# Searching sulfur-doped crystals for a target substitution energy

This section describes a search over 11 sulfur-doped crystals. The target is a substitution energy of 1.25 eV, with a tolerance of 0.09 eV, and each substitution energy is computed with MACE-MPA-0+D3(BJ) in MACE, one candidate at a time. From earlier calculations, the change in volume per atom of each candidate is already known. The values are listed below.

| candidate | crystal structure | defect | change in volume (%) |
|---|---|---|---|
| InSe | R3m | S-doped, cell of 28 atoms | -0.8 |
| GaInN2 | P3m1 | S-doped, +1% biaxial strain in the (0001) plane, cell of 36 atoms | 1.6 |
| GaCuO2 | Pna2_1 | S-doped, cell of 32 atoms | 2.2 |
| AlGaIn4N6 | P3m1 | S-doped, cell of 36 atoms | 2.7 |
| Ga4TeSe3 | P3m1 | S-doped, cell of 32 atoms | -0.6 |
| Ga4SnSb2Se | I-42m | S-doped, cell of 32 atoms | -1.6 |
| Bi3SbTe5Se | R3m | S-doped, cell of 40 atoms | -0.5 |
| Sc5AlN6 | P2/m | S-doped, cell of 24 atoms | 4.1 |
| ZrO2 | P2_1/c | S-doped, cell of 24 atoms | 2.9 |
| TiSi5N8 | Pm | S-doped, cell of 28 atoms | 2.9 |
| YSc2N3 | P2/m | S-doped, cell of 24 atoms | 3.4 |

To choose among the candidates, we relied on a trend seen in earlier results for sulfur-doped crystals: a larger change in volume per atom mostly comes with a higher substitution energy.

Our first candidate, S-doped Ga4SnSb2Se, gives a substitution energy of -0.83 eV. The last result falls short, so we go to S-doped GaInN2, where the change in volume per atom is larger (1.6 %). The calculation gives 0.72 eV. The next candidate is chosen with a straight line through the last two results, which meets the target at a change in volume per atom of about 2.7 %. This is closest to S-doped AlGaIn4N6 (2.7 %), which gives 0.60 eV. Against expectation, S-doped AlGaIn4N6 took us further from the target. The change in volume per atom is clearly not the only factor, so we keep searching. Since the value is too low, the next choice is S-doped YSc2N3, with a larger change in volume per atom of 3.4 %. Its result is -0.04 eV. The result for S-doped YSc2N3 moved away from the target, against the rule of thumb, so the change in volume per atom is not all that counts. We continue the search. To bring the value up, we take S-doped Sc5AlN6, which has a larger change in volume per atom (4.1 %). This gives 1.31 eV. This crystal is the one the search was after. Finding it took five runs in total.